For Ba2YCu3O7 (Pmmm), we searched for the strain along [100] under uniaxial stress that brings the volume per atom to 13.194 Å³, allowing a deviation of 0.007 Å³, using PET-MAD-S 1.6 as implemented in UPET. Runs are available at -1, 0, +1 and +2 % and at no other settings.

The first run, at 0 %, gives 13.236 Å³.

The value so far is too high. Since stretching a crystal usually gives it more volume, the next run moved to -1 %, which gave 13.189 Å³.

This is within the tolerance of the target value, so the search ends here after two runs.